Which of the crystals of four elements reaches a target band gap

This brief searches 11 crystals of four elements for one whose band gap is 0.336 eV, to within 0.050 eV. Each candidate is calculated in turn with LDA, using CP2K. The structures used here come from an earlier relaxation with PBEsol. The table below lists the mean atomic mass of each candidate, which is already known.

```
candidate,structure,mean atomic mass (u)
Cs4MoPbCl12,R-3m,70.01
Al2Ga3InN6,P3m1,38.50
MgScGaO4,R3m,29.00
GaIn2TlTe4,I222,126.77
LaSc5GaN7,Cm,37.96
Al4In3As4P3,R3m,60.36
Al5InAs3P3,Cm,47.28
TiZnIn2N4,P-6m2,49.86
NaYSn2O6,P4/mmm,44.53
Fe2CoCuB4,Imm2,34.68
MgZnHgS3,P3m1,64.41
```

Earlier results indicate that, for crystals of four elements, the band gap is mostly smaller where the mean atomic mass is higher. The choice of candidates follows this pattern.

Calculating Al5InAs3P3 first gives a band gap of 1.248 eV. Too high. A higher mean atomic mass should help, so Cs4MoPbCl12 (70.01 u) comes next and yields 0.000 eV. A linear estimate from the last two results places the target near a mean atomic mass of 63.89 u. The closest remaining candidate is MgZnHgS3 (64.41 u), which yields 0.000 eV. To bring the value up, the search moves to a lower mean atomic mass. With 49.86 u, TiZnIn2N4 is chosen, and it gives 0.344 eV. This crystal is the one that was looked for, and the search ends here.